The task is to find, among 12 crystals that contain platinum, one with a mean nearest-neighbour distance of 2.6680 Å, give or take 0.0200 Å. Each candidate is calculated in turn with MACE-MPA-0 in MACE.

Each candidate comes with a known mean atomic mass:

```
candidate   structure  mean atomic mass (u)
Pt3Bi2Se2       I2_13                165.88
Ni2Pt       CdI2 type                104.16
CoPtIr2Si4         Pm                 93.85
MnFe2PtB4          Pm                 50.62
MnFeNiPt       P4/mmm                 91.14
VCrPt4           C2/m                147.21
Nb2NiPtSi2     P2_1/m                 82.63
Pt4GePb         P-6m2                176.69
Ni6PtSn        P4/mmm                 83.24
ScNi2Pt3         Cmmm                124.60
Mn6PtRuC2      P4/mmm                 64.98
LiPt        CsCl type                101.01
```

Past calculations on crystals that contain platinum point to a trend. A higher mean atomic mass mostly comes with a larger mean nearest-neighbour distance. This guides the choice of candidates.

1. The first candidate is MnFe2PtB4. Its mean nearest-neighbour distance comes out at 1.9851 Å.
2. The result is too low. The next pick is Pt3Bi2Se2, with a higher mean atomic mass of 165.88 u. It returns 2.5666 Å.
3. That is too low, so the next candidate should have a higher mean atomic mass. The choice is Pt4GePb, whose mean atomic mass is 176.69 u. It gives 2.6741 Å.

The result falls within the tolerance. This is the crystal the search set out to find.